# Adjustment of the volume per atom of CaMgF4 (P4/mmm) by variation of biaxial strain in the (100) plane

For CaMgF4 (P4/mmm), the biaxial strain in the (100) plane was sought at which the volume per atom equals 11.92 Å³ to within 0.03 Å³, using VASP with PBE. Only the settings -2, -1, 0, +1 and +2 % can be used for the runs.

The first run, at 0 %, gave 12.16 Å³. As the result is too high and stretching a crystal usually gives it more volume, the search was moved accordingly. With -2 %, 11.91 Å³ was obtained. This is within the tolerance of the target, and the search was ended after two runs.